At what biaxial strain in the (11-20) plane does GaIn3O6 (R3) arrive at a mean nearest-neighbour distance of 2.053 Å, give or take 0.001 Å? The search below answers this with PET-MAD-S 1.6 calculations in UPET. Because runs can only be performed at -2.4, -1.2, 0, +1.2 and +2.4 %, the question comes down to choosing among these settings.

The search begins at 0 %, where the result is 2.045 Å. It is known that stretching a crystal usually moves its atoms apart. Since the value found so far is too low, the search shifts accordingly to +1.2 %, where the result is 2.050 Å.

On a linear estimate, the target lies at about +1.9 %. The nearest setting that can be used is +2.4 %, and it gives 2.053 Å. With that, the target of 2.053 Å is met within the tolerance, and three runs turned out to be enough.

The table below lists every run described above, in the order in which it was carried out.

```
strain (%)  mean nearest-neighbour distance (Å)
0                                         2.045
1.2                                       2.050
2.4                                       2.053
```